Finding the biaxial strain in the (001) plane that gives Cs2CdFeC6N6 (Fm-3m) the wanted volume per atom

Using SevenNet-0 in SevenNet, I search for the biaxial strain in the (001) plane at which the volume per atom of Cs2CdFeC6N6 (Fm-3m) equals 19.29 Å³, within 0.05 Å³. I can only run the calculation at the following settings: -2.4, -1.2, 0, +1.2 and +2.4 %.

I start with a run at -2.4 % and obtain 19.19 Å³.

My result is too low at this point. Since stretching a crystal usually gives it more volume, the next setting should be -1.2 %. It gives 19.42 Å³. I have to stop here without a setting that works. The target, 19.29 Å³, falls between the results for -2.4 % and -1.2 %, and these are adjacent settings. The nearer result belongs to -2.4 % (19.19 Å³). Linear interpolation gives about -1.9 % for the target.